The task is to find the pressure at which GeC (P3m1) has a lattice parameter a of 3.235 Å, within 0.005 Å. Each trial is a GFN1-xTB calculation in tblite 0.8.0. It should be borne in mind that the computations are limited to 0, 5, 10 and 20 GPa.

We begin at 20 GPa and obtain 3.161 Å.

As the current value is too low and pressure usually shortens the lattice parameters, the search moves to 10 GPa. This gives 3.209 Å.

From a linear estimate, about 4.6 GPa should hit the target. The closest available setting is 5 GPa, and its result is 3.237 Å.

This lies within the tolerance, so we are finished after three runs.

The runs described above are listed in the table below, in the order in which they were carried out.

| pressure (GPa) | a (Å) |
|---|---|
| 20 | 3.161 |
| 10 | 3.209 |
| 5 | 3.237 |